Tuning the biaxial strain in the (001) plane to reach a chosen density in RuO2 (rutile)

Which biaxial strain in the (001) plane brings the density of RuO2 (rutile) to 7.28 g/cm³? We accept anything within 0.02 g/cm³. To find out, we run r2SCAN in VASP. Nothing between the listed points is computed. The available settings are -2.4, -1.2, 0, +1.2 and +2.4 %.

The first run is at 0 %. It gives 7.06 g/cm³. The value came out too low. What we know is that stretching a crystal usually lowers its density. So -1.2 % is the sensible next step. It gives 7.18 g/cm³. The last two runs define a straight line. That line reaches the target around -2.2 %. So we go to -2.4 %, which gives 7.29 g/cm³. That result falls inside the tolerance. The search ends here, with three runs in total.